The aim is to find which of 11 crystals of space group R3m that contain tungsten has a formation energy of 0.36 eV/atom, within 0.01 eV/atom. The formation energy is calculated for one candidate at a time with PBEsol in Quantum ESPRESSO. Known values of mean atomic mass for all candidates are listed here.

```
candidate  mean atomic mass (u)
TaNb3WC5                  70.36
TiWMoC2                   70.34
TaNbCo9W                  82.34
ZrTa4W3C8                 91.41
Ti5W3C4                   69.91
Ti3VWC5                   43.84
Nb3VWC5                   57.36
Nb4W3                    131.88
TaWMoC2                   96.95
TaWCN                     97.70
Ta2NbWC4                  85.84
```

For crystals of space group R3m that contain tungsten, earlier results link a higher mean atomic mass with a higher formation energy in most cases. Candidates are picked on that basis. The first calculation, for TaWCN, yields a formation energy of -0.44 eV/atom. Since the value is below the target, a crystal with a higher mean atomic mass is chosen next. This is Nb4W3 (131.88 u), which gives 0.36 eV/atom. This crystal is the one that was looked for, and the search ends here.